We look for the biaxial strain in the (001) plane at which BaSrZr2O6 (Pmm2) has a band gap of 3.747 eV, within 0.010 eV. All runs use r2SCAN in the unnamed code. Calculations can be run at -1.5, -0.75, 0, +0.75 and +1.5 % and at no other settings.

We start at 0 % and obtain 3.811 eV. This is too high, and one run does not show which way to go, so a second run follows at +1.5 %. It gives 3.684 eV. A straight line through the last two runs reaches the target at about +0.76 %. The nearest available setting, +0.75 %, gives 3.746 eV. With 3.746 eV at +0.75 %, the target is met after three runs.